To find a crystal with a density of 6.13 g/cm³ within 0.10 g/cm³ among 13 crystals that contain antimony, candidates are calculated one after another with PBEsol in VASP.

The mean atomic mass of each candidate is already known and listed below.

```
candidate,structure,mean atomic mass (u)
In4Bi3Sb,P-43m,151.00
Al3Ag5Sb4,Pmm2,92.28
AuPdSiSb,P3m1,113.31
Al3Ga2InSb6,P3m1,88.81
CsZn4Sb2As,P4/mmm,89.11
AlGaInSb3,P3m1,96.13
La4Sb3As,Pm-3m,124.48
B4Sb2AsP,R3m,49.08
BaPd2SbP,P4mm,100.58
In2SbN,P3m1,91.35
GaIn2SbAs2,P3m1,95.16
Si3Sb4,Fd-3m,81.61
Al4In6SbAs8P,P1,77.45
```

For crystals that contain antimony, earlier results link a higher mean atomic mass with a higher density in most cases, which indicates where to look next.

The search opens with In2SbN, at 6.45 g/cm³. The next candidate, Al3Ga2InSb6, has a lower mean atomic mass of 88.81 u, chosen because the last result was too high. Its result is 4.93 g/cm³. A value that is too low calls for a higher mean atomic mass, so CsZn4Sb2As, whose mean atomic mass is 89.11 u, is calculated next, giving 5.80 g/cm³. At this point the search is closed without a result. Its guiding rule and the values obtained so far require mean atomic mass between 89.11 u and 91.35 u. The untried candidates all lie outside this window. The nearest computed value was In2SbN's, at 6.45 g/cm³.